## Selecting from crystals that contain germanium by effective electron mass

This search looks for a crystal with an effective electron mass of 0.256 mₑ, within 0.010 mₑ, among 9 crystals that contain germanium. The effective electron mass is calculated with PBEsol in VASP 6.6.1, one candidate at a time.

The following table lists the minimum direct gap of each candidate. These values come from earlier calculations.

```
candidate,minimum direct gap (eV)
SiGeSn2O8 (C2),2.63
Ge2SiN4 (R3m),1.90
SiGe2SnO8 (Immm),1.93
Sr4GeTe4Se (R3m),0.95
CsGeI3 (P4/mbm),0.30
ZrHfGe2O6 (Pmm2),1.90
Y2SiGeO7 (C2/m),4.42
Mg2GeSnN4 (Pc),1.80
Si2GeN4 (R3m),2.59
```

Earlier results cover crystals that contain germanium. They show that a larger minimum direct gap mostly comes with a larger effective electron mass. The workflow uses this to pick candidates.

Candidate one is Mg2GeSnN4. It yields 0.198 mₑ. The result lies below the target. The search moves to a larger minimum direct gap. The next candidate is SiGe2SnO8, with 1.93 eV. It yields 0.254 mₑ. This crystal is the one that was looked for. The search ends here.